At which pressure does the mean nearest-neighbour distance of TaBrN (Cmmm) reach 2.22 Å, within 0.01 Å? We answer this with SevenNet-0 calculations in SevenNet. For this question, the workflow performs runs at 0, 4, 8 and 16 GPa and at no intermediate setting.

Starting at 0 GPa, the calculation gives 2.24 Å.

Because pressure usually brings the atoms closer together, a result that is too high points to 8 GPa as the next setting. That run gives 2.19 Å.

A straight line through the two latest results meets the target near 3.2 GPa, so the next run uses 4 GPa and returns 2.22 Å.

With the result inside the tolerance around the target of 2.22 Å, the search finishes after three runs.